### Screening crystals of space group C2/m by formation energy

We are looking among 11 crystals of space group C2/m for one with a formation energy of -2.489 eV/atom, give or take 0.100 eV/atom. Candidates are calculated one by one with AM05 in SIESTA 5.4.2. We already have the mean atomic mass for all candidates, as shown in the table.

```
candidate	mean atomic mass (u)
Y2Hf2O7	58.8
Na3In2Cl5	47.6
LaNbPb2O6	74.2
InAuSb2	138.8
MgBi2O6	59.8
Al2W3	121.1
ScIn2Cu3O6	46.8
BaLa2Cl8	63.5
ZrTaN2	75.0
LaMg2NbO6	37.6
YTaO4	55.6
```

The choice is guided by earlier results for crystals of space group C2/m, where a higher mean atomic mass usually came with a higher formation energy.

1. Our first run is on Y2Hf2O7, which gives -3.565 eV/atom.
2. The result is below target, so a higher mean atomic mass is called for. ZrTaN2 has 75.0 u and comes out at -1.717 eV/atom.
3. The straight line through the two most recent results hits the target at about 68.2 u in mean atomic mass. Nearest remaining is BaLa2Cl8, at 63.5 u, giving -2.478 eV/atom.

This is the crystal we were looking for, so the search stops after three runs.